Among 9 crystals of space group Imm2, a crystal is sought whose minimum optical phonon frequency is 50.3 cm⁻¹, to within 2.0 cm⁻¹. For this purpose the minimum optical phonon frequency is calculated candidate by candidate with PET-MAD-S 1.6+D3(BJ) using UPET 0.3.1. The bulk modulus of each candidate is known from earlier calculations and is listed in the table below.

```
candidate   bulk modulus (GPa)
Ga3SbAsP                 64.57
W2TeSe3                  42.49
Al3SbAsP                 66.06
Mo2TeSe3                 41.16
In3SbAsP                 55.64
MgZn4Se4S                62.89
BaSrBi                   25.51
W3MoSe2S6                52.94
Cd4HgTe4Se               41.38
```

In earlier results for crystals of space group Imm2, the minimum optical phonon frequency mostly rises with the bulk modulus, a higher bulk modulus going with a higher minimum optical phonon frequency. This trend guides the selection.

The first candidate is Mo2TeSe3, for which a minimum optical phonon frequency of 25.0 cm⁻¹ is obtained. Since the value falls short of the target, a candidate with a higher bulk modulus is chosen, namely In3SbAsP (55.64 GPa). The calculation yields 46.0 cm⁻¹. From a straight line through the two most recent results, a bulk modulus of about 58.60 GPa is expected to meet the target. The next candidate is MgZn4Se4S, whose bulk modulus of 62.89 GPa comes closest, and the result is 50.8 cm⁻¹. This crystal is therefore the one that was sought, and the search ends.